# Finding the share of Sn replaced by Si at which Ge11Sn5 (Pm) reaches a given lattice parameter b

Ge11Sn5 (Pm): which share of Sn replaced by Si gives a lattice parameter b of 4.121 Å, to within 0.008 Å? Calculations with GFN1-xTB in tblite should answer this. We are restricted to 0, 40, 60 and 80 %. Any other setting cannot be run.

Starting at 40 % gives 4.173 Å.
That is above the target. With only one point the direction is unclear, so a second run at 60 %, giving 4.125 Å.
That meets the target of 4.121 Å within tolerance. No further runs needed.